Which of these 12 crystals that contain zinc has a minimum direct gap of 4.250 eV, within 0.200 eV? The minimum direct gap is calculated with TASK in VASP 6.6.1, one candidate at a time. Before these calculations, all structures had been relaxed with r2SCAN. Each candidate's mean atomic mass is already available, as listed here.

| candidate | mean atomic mass (u) |
|---|---|
| Zn3Be2SeS4 (I-4m2) | 42.1 |
| ZrZnO3 (R-3) | 40.9 |
| ScZnGaO4 (R3m) | 34.9 |
| HfZnO3 (R-3) | 58.4 |
| ZnCdHgTe3 (Imm2) | 126.9 |
| KZnF3 (cubic perovskite) | 32.3 |
| Cu2ZnSnS4 (I-4) | 54.9 |
| Zn3Hg2SeS4 (I-4m2) | 80.5 |
| TiZnO3 (R-3) | 32.2 |
| ZnGeO3 (R-3) | 37.2 |
| ZnSe (P6_3mc) | 72.2 |
| ZnCdHgS3 (Imm2) | 79.1 |

For crystals that contain zinc, earlier results point to a simple pattern: the mean atomic mass and the minimum direct gap tend to move in opposite directions. A higher mean atomic mass mostly means a smaller minimum direct gap, and the choice follows from that.

Starting with ZrZnO3, the calculation gives 5.227 eV. Since the result is above the target, a crystal with a higher mean atomic mass comes next. Cu2ZnSnS4, at 54.9 u, gives 0.873 eV. A straight line through the last two results puts the target at a mean atomic mass of about 44.0 u. Of the candidates left, Zn3Be2SeS4 comes nearest, at 42.1 u, and gives 4.256 eV. The result falls within the tolerance, so this crystal is the answer and no more candidates need checking.